Calculations with VASP 6.6.1 at the PBEsol level are employed to determine the strain along [001] under uniaxial stress at which the volume per atom of Na2HgSnTe2S2 (Fmm2) equals 31.956 Å³ within 0.007 Å³. Calculations are available only at 0, +0.5, +1 and +1.5 %, so the answer has to be drawn from these settings.

The first run, at +0.5 %, gives 31.906 Å³. The result so far was too low, and since stretching a crystal usually gives it more volume, the next run used +1 %, which gave 31.956 Å³. Since this meets the target of 31.956 Å³ within the tolerance, the search ended here, having required two runs in all.